## Search among crystals of three elements by density

A density of 7.80 g/cm³, within 0.10 g/cm³, is the target for a search among 11 crystals of three elements. Each candidate is calculated in turn with PBE in VASP 6.6.1. The table below lists the known mean atomic mass of each candidate.

```
candidate  structure  mean atomic mass (u)
Co2Ni9Pt       P-3m1                 70.10
Y4PSe3         Pm-3m                 77.94
Hg2PF            R3m                112.79
ScFeRh          Imma                 67.90
CoPd2Si6        Immm                 48.92
Hf3Ti3N8        Imm2                 56.51
LiMo6S8          R-3                 55.94
VNi2Si          Pmm2                 49.10
TiNbC2          R-3m                 41.20
Pb2TeSe       P4/mmm                155.24
ZnCd2S3        I-4m2                 64.40
```

Earlier results for crystals of three elements show that those with a higher mean atomic mass mostly have a higher density. For crystals of three elements, this is used to guide the choice. A value of 4.46 g/cm³ is calculated for the first candidate, ZnCd2S3. A higher mean atomic mass is sought because the last value is too low. The candidate Pb2TeSe (155.24 u) is taken and gives 7.84 g/cm³. The crystal sought is thereby found, and no further candidates are examined.